The question is which strain along [0001] under uniaxial stress gives Fe2S3 (R-3c) a volume per atom of 13.339 Å³, allowing 0.020 Å³. It is settled by PET-MAD-S 1.6 calculations in UPET. Of all possible settings, only -3, -1.5, 0, +1.5 and +3 % are covered by calculations.

The search begins at 0 %, with a result of 13.517 Å³.

It is known that stretching a crystal usually gives it more volume. With the current value too high, the next run uses -3 % and yields 13.338 Å³.

The search is complete after two runs, since the result lies within the tolerance.

By interpolation, the setting for exactly 13.339 Å³ is about -2.98 %.